The task is to find, among 10 crystals that contain boron, a crystal whose band gap is 0.8 eV within 0.1 eV. The calculations use r2SCAN in VASP. They are done one candidate at a time. Earlier calculations give the mean nearest-neighbour distance of each candidate. The table lists these values.

```
candidate,mean nearest-neighbour distance (Å)
GaBAsP (Pmm2),2.15
InAgAuBSe4 (I-4),2.29
B3SbAs2 (P3m1),2.10
MoB3 (R-3m),1.87
InBN2 (R3m),1.70
Sc3TlB (Pm-3m),2.53
GaBAsN (Pmn2_1),1.80
B5Sb3As8 (Pm),2.11
AlGaB2N4 (Amm2),1.70
NiB (Pnma),1.95
```

Among crystals that contain boron, a larger mean nearest-neighbour distance mostly goes with a smaller band gap. Earlier results show this. It guides which candidate to try next.

The search begins with GaBAsP, which gives 0.5 eV.

The result is too low. B3SbAs2 has a smaller mean nearest-neighbour distance, namely 2.10 Å. It comes out at 0.9 eV.

This crystal is the one sought. The search took two runs.